In this exercise we look for the biaxial strain in the (0001) plane at which HfSiC2 (P6_3mc) has a volume per atom of 12.96 Å³, within 0.02 Å³. The calculations are done with PET-MAD-S 1.6 in UPET. The setting cannot be varied freely here, because results can be obtained at -0.8, 0, +0.8 and +1.6 % and at no other values.

Starting at 0 %, we find 13.11 Å³.
So far the value is too high. Since stretching a crystal usually gives it more volume, the next setting should lie on the side that corrects this, and we therefore try −0.8 %, which gives 12.96 Å³.
This falls within the tolerance, and with it the search ends after two runs in all.